This search concerns Rb2K3Cl5 (C2/m). We want the biaxial strain in the (001) plane at which its minimum direct gap is 5.00 eV, within 0.01 eV. All runs use PBEsol in VASP. Pick the setting from this list: -2, -1, 0, +1 and +2 %. Other values cannot be run.

We start at 0 %. The result is 5.12 eV. The result is above the target. To find the direction, we run at +2 %. This gives 5.00 eV. The result is within the tolerance. The search is done.